Calculations with PET-MAD-S 1.6 in UPET are used to find the biaxial strain in the (001) plane that brings the density of Ba2LaCu3O7 (Pmmm) to 6.413 g/cm³, within 0.010 g/cm³. Calculations can be done at 0, +1, +2 and +3 % and at no other setting.

A first calculation at 0 % yields 6.667 g/cm³.

It is known that stretching a crystal usually lowers its density. With the current value too high, the search continues at +2 %, which yields 6.503 g/cm³.

The last two runs, joined by a straight line, point to about +3.1 %. At +3 %, the nearest setting available, the result is 6.420 g/cm³.

The result lies close enough to 6.413 g/cm³, so the search stops after three runs.

The following table gives each of these runs in order of execution.

| strain (%) | density (g/cm³) |
|---|---|
| 0 | 6.667 |
| 2 | 6.503 |
| 3 | 6.420 |